At which share of Si replaced by Ge does the effective hole mass of SiO2 (P6_322) reach 2.6 mₑ, within 0.1 mₑ? This is determined by calculations with AM05 in Quantum ESPRESSO 7.5. Prior to these calculations, all structures had been relaxed with PBE. Runs are possible only at the following settings: 0, 25, 50, 75 and 100 %.

The first run is made at 75 %. Result: 2.4 mₑ. This is too low. The direction is not known from one run, so a second run is made at 50 %. It gives 2.2 mₑ. Wrong direction. A run on the other side, at 100 %, gives 2.6 mₑ. The value is within the tolerance, and the search was stopped here, after three runs.